A target mean nearest-neighbour distance among crystals of space group P4/mbm

We have 10 crystals of space group P4/mbm. We want one whose mean nearest-neighbour distance is 2.06 Å, give or take 0.02 Å. Candidates are calculated one by one with PET-MAD-S 1.6 in UPET 0.3.1.

For each candidate we already have the mean atomic mass:

```
candidate,mean atomic mass (u)
RbAsTe2,104
Cs2IF,103
K3SiF7,25
Ta3Ga2,136
CsAsTe2,116
Ga2TeSe,87
KAsTe2,92
Sc2InNi2,64
NaAsTe2,88
Al2Mo3,68
```

For crystals of space group P4/mbm, earlier results link mean atomic mass and mean nearest-neighbour distance. Where the mean atomic mass is higher, the mean nearest-neighbour distance is mostly larger too. That steers the search.

We begin with Al2Mo3. It gives 2.51 Å.

This is above the target. Next comes K3SiF7, whose mean atomic mass is lower: 25 u. It gives 2.06 Å.

That is the crystal we wanted. It took two runs.